Sought: a crystal, out of 12 crystals that contain cadmium, whose mean nearest-neighbour distance is within 0.02 Å of 2.57 Å. Method: PBEsol. Program: VASP. One candidate per run. Each candidate is listed with its mean atomic mass, which is already known.

```
candidate           mean atomic mass (u)
Be4CdSe2S3 (R3m)                      40
MgCd4Te2Se3 (R3m)                     97
Mg2CdHgSeS3 (Amm2)                    67
Ba2CdAs2 (Cmc2_1)                    107
Mg2Zn3CdS6 (P31m)                     46
Cd3SiO (Imma)                         76
GaInCdSiAs4 (I-4)                     78
MgCdCo2O4 (Pm)                        40
MgCdSe2 (Aem2)                        74
GaInCd4O6 (P2/m)                      61
Mg6CdO7 (I4/mmm)                      26
MgCd3O4 (P-43m)                       53
```

Trend for crystals that contain cadmium from earlier results: higher mean atomic mass, mostly larger mean nearest-neighbour distance. The search follows this trend. Mg2CdHgSeS3 is taken first. Result: 2.49 Å. Too low. Moving to a higher mean atomic mass, MgCdSe2 (74 u) is calculated next and gives 2.58 Å. This meets the target within the tolerance, and the search among the crystals ends here.